Sought is the one among 11 crystals that contain aluminium whose shear modulus equals 29.51 GPa within 2.00 GPa. Each candidate is calculated in turn with PET-MAD-S 1.6 using UPET 0.3.1.

The table below lists the formation energy of each candidate, taken from earlier calculations.

| candidate | formation energy (eV/atom) |
|---|---|
| SrMg2Al (P4/mmm) | 0.03 |
| Al2GaBiAs2 (I-4m2) | -0.30 |
| Al3GaP4 (P-43m) | -0.68 |
| AlGa4Sb5 (Imm2) | -0.24 |
| Zn2AlCuS4 (I-42m) | -1.01 |
| Al2GaInSb4 (P3m1) | -0.23 |
| AlGaSbP (Cm) | -0.37 |
| Al4In6SbAs8P (P1) | -0.43 |
| Al4RuOs (P2_1/c) | -0.63 |
| AlGa2BiAs2 (I-4m2) | -0.32 |
| AlGaIn6N8 (Pm) | -0.33 |

Since earlier results for crystals that contain aluminium show a lower shear modulus mostly where the formation energy is higher, the candidates are chosen with this in mind. The first candidate is SrMg2Al, with a shear modulus of 19.54 GPa. With the value below the target, Al2GaInSb4 is tried next for its lower formation energy of -0.23 eV/atom. The result is 25.83 GPa. From a linear estimate through the last two results, the target lies near a formation energy of -0.38 eV/atom. The closest remaining candidate is AlGaSbP, at -0.37 eV/atom, which gives 36.93 GPa. Next is Al2GaBiAs2, with a formation energy of -0.30 eV/atom, closest among the remaining candidates to the estimate of -0.28 eV/atom from a straight line through the last two results. It gives 34.36 GPa. According to a straight line through the last two results, the target corresponds to a formation energy near -0.17 eV/atom. AlGa4Sb5, whose formation energy of -0.24 eV/atom is closest among those left, yields 27.68 GPa. This is the crystal that was looked for, and the search ends here.